Which of 13 crystals that contain silicon has an effective hole mass of 1.1 mₑ, to within 0.1 mₑ? We calculate the effective hole mass one candidate at a time with PBE in SIESTA 5.4.2.

The minimum direct gap of each candidate is known from previous calculations and is given in the table.

```
candidate  structure  minimum direct gap (eV)
Cd2SiGeN4         Pc                      1.5
ZrHf2SiO8       Pmm2                      1.6
Li4SiCS6          C2                      1.6
Si5Sn           Imm2                      0.6
HfSiO4       P-42_1m                      3.0
SiSn3C4        P-43m                      1.7
ZnSiO3          Imm2                      2.4
SiGe4SnN8        R3m                      1.3
TiSiC2            Cm                      1.0
SiCO4         C222_1                      6.3
ZrHf2SiO8      I-4m2                      4.1
Ti3Si3N8         P-6                      2.1
SnSiO4        C222_1                      2.9
```

In earlier results for crystals that contain silicon, a larger minimum direct gap usually came with a larger effective hole mass. The search makes use of this. For HfSiO4, the first candidate, the effective hole mass is 2.2 mₑ. Too high, so we pick a smaller minimum direct gap. For Cd2SiGeN4, with 1.5 eV, we get 1.1 mₑ. With 1.1 mₑ, Cd2SiGeN4 meets the target of 1.1 mₑ, after two runs.